Among 12 crystals that contain caesium, the aim is a minimum direct gap of 2.14 eV within 0.20 eV. Candidates are calculated one after another with LDA in Quantum ESPRESSO 7.5. Before these calculations, all structures had been relaxed with PBEsol.

Known values of mean atomic mass for all candidates:

| candidate | structure | mean atomic mass (u) |
|---|---|---|
| Cs2YAgCl6 | Fm-3m | 67.53 |
| Cs3Sb2Cl9 | P321 | 68.66 |
| Cs3I2Br | P4/mmm | 122.07 |
| Cs2Te3 | Cmc2_1 | 129.72 |
| CsLiMoO4 | Cm | 42.83 |
| CsAlO2 | Fd-3m | 47.97 |
| CsSb2Se4 | P-1 | 98.90 |
| CsCSN | Pbcm | 47.75 |
| CsKH2F4 | I422 | 31.25 |
| Cs2S3 | Cmc2_1 | 72.40 |
| Cs4P3Cl3 | Cm | 73.09 |
| CsMgF3 | cubic perovskite | 42.84 |

In earlier results for crystals that contain caesium, those with a higher mean atomic mass were mostly the ones with a smaller minimum direct gap. This is used to pick the next candidate.

The first candidate is Cs2S3, with a minimum direct gap of 1.29 eV.

Too low. Moving to a lower mean atomic mass, the next choice is Cs2YAgCl6 (67.53 u), which yields 3.98 eV.

For Cs3Sb2Cl9, chosen for its higher mean atomic mass of 68.66 u after a result that was too high, the calculation gives 2.19 eV.

The target of 2.14 eV is met within the tolerance by this crystal, and no further candidates are needed.